Target: effective electron mass of GaInP2 (P3m1) equal to 0.188 mₑ, tolerance 0.010 mₑ. Variable: share of Ga replaced by Al. Method: PBEsol. Program: VASP. Runs are available only at the following settings: 0, 25, 75 and 100 %.

At 0 %, the calculated value is 0.110 mₑ.

First run: boundary setting, value too low. Consequently only one direction is open. The next run, with 75 %, returns 0.182 mₑ. The tolerance is met. No further runs are made.